La2O3 (P-3m1): biaxial strain in the (0001) plane needed for a given density

Target: density of 6.42 g/cm³ for La2O3 (P-3m1), within 0.01 g/cm³. Setting to vary: biaxial strain in the (0001) plane. Calculations with PBE in VASP 6.6.1. We can compute at 0, +1, +2 and +3 % and at no other settings.

At 0 % the value is 6.52 g/cm³. So far the value is too high. We know that stretching a crystal usually lowers its density. That points to +2 %, which gives 6.42 g/cm³. Close enough to 6.42 g/cm³. Search done after two runs.